# Finding the strain along [010] under uniaxial stress that gives Cd4TeSe2S (Pm) the wanted uniaxial stress

This memo tracks a search on Cd4TeSe2S (Pm). The strain along [010] under uniaxial stress is varied until the uniaxial stress is -0.3 GPa within 0.1 GPa. All runs use PET-MAD-S 1.6 in UPET. Runs are possible at -1.5, -0.75, +0.75 and +1.5 % only.

We begin at +1.5 % and get 0.6 GPa. The last result was too high. The next step follows because more stretching needs more tensile stress. It is -0.75 %, which gives -0.3 GPa. The target was -0.3 GPa. This result is within the tolerance, so the search stops.